Which strain along [010] under uniaxial stress gives TiTaNb2C4 (P2/m) a mean nearest-neighbour distance of 2.1969 Å, within 0.0005 Å, is determined here by calculations with r2SCAN+rVV10 in the unnamed code. Runs could be performed at 0, +1.2, +2.4 and +3.6 % and at no other settings.

The search begins at 0 %, which gives 2.2062 Å. With the first run placed at the extreme end of the range and its result too high, the search could only move in one direction. +1.2 % was therefore tried next, giving 2.2057 Å. Further along, at +2.4 %, the value becomes 2.2017 Å, the previous step having been too short. A straight line through the last two runs reaches the target at about +3.8 %. The nearest available setting is +3.6 %, which gives 2.1971 Å. That result is within the tolerance, and no further runs were needed.